I searched for the pressure that gives YScAlN3 (C2/m) a lattice parameter b of 3.2260 Å, accepting a deviation of 0.0020 Å. All runs used PBE with VASP. No settings other than 0, 1.5, 3 and 6 GPa can be used for the runs.

At 3 GPa, the calculation gives 3.2445 Å. At this point the result is too high. It is known that pressure usually shortens the lattice parameters, so the search moves to 6 GPa. This gives 3.2256 Å. This meets the target within the tolerance. The search is complete after two runs.